### Si2Ge4SnPb (Fmm2): solving for the biaxial strain in the (001) plane that yields a given density

The question here is at which biaxial strain in the (001) plane the density of Si2Ge4SnPb (Fmm2) reaches 5.930 g/cm³, within 0.020 g/cm³. We answer it with LDA calculations in CP2K. You can choose from -4.5, -3, -1.5 and 0 %. Other settings cannot be run.

Our first setting is 0 %, which gives 5.769 g/cm³. So far the value is too low, and stretching a crystal usually lowers its density. That points to -3 % as the next setting, and it gives 5.990 g/cm³.

Going by a straight line through the two latest results, the target should be at roughly -2.2 %. So we take -1.5 %, the nearest available, and obtain 5.877 g/cm³. Neither -3 % nor -1.5 % gives a result within the tolerance, although the target 5.930 g/cm³ lies between them and no setting sits in between. We report -1.5 % as the closest, with 5.877 g/cm³. Drawing a straight line between the two results suggests the target would be reached near -2.2 %.